For SiGe5N8 (R-3m), we look for the biaxial strain in the (0001) plane that brings the minimum direct gap to 1.86 eV, within 0.03 eV. Each setting is calculated with PBEsol, using VASP. The available settings are 0, +1, +2 and +3 %. Runs at other values are not possible.

A first calculation at 0 % gives 2.13 eV.

Next run: +2 %, which gives 1.87 eV. It was chosen because the first run used a setting at one end of the range and gave too high a value, so all remaining candidates lie on one side. With this, the target 1.86 eV is met within the tolerance. The search is complete.